Which of 10 crystals of space group P3m1 has a formation energy of -0.60 eV/atom, within 0.10 eV/atom? To answer this, MACE-MPA-0+D3(BJ) calculations in MACE 0.3.16 were run for one candidate at a time. Known values of the mean atomic mass for the candidates were as follows.

| candidate | mean atomic mass (u) |
|---|---|
| GaAlN2 | 31.2 |
| Ge2SeS3 | 53.4 |
| HfSi3O8 | 32.6 |
| ZrHf3Se5S3 | 93.1 |
| WMo3TeS7 | 68.6 |
| AlGaInSb3 | 96.1 |
| AlIn2AsP2 | 65.6 |
| Zn5CdS6 | 52.6 |
| MgZnHg2S4 | 77.4 |
| ScAlO3 | 24.0 |

For crystals of space group P3m1, earlier results indicated that the formation energy was mostly higher when the mean atomic mass was higher. Candidates were picked on that basis.

The first candidate was AlGaInSb3, with a calculated formation energy of -0.07 eV/atom. The result lay above the target. The next candidate, MgZnHg2S4, had a lower mean atomic mass (77.4 u) and gave -0.67 eV/atom. It matched -0.60 eV/atom within the tolerance, which identified it as the crystal looked for. The search took two runs.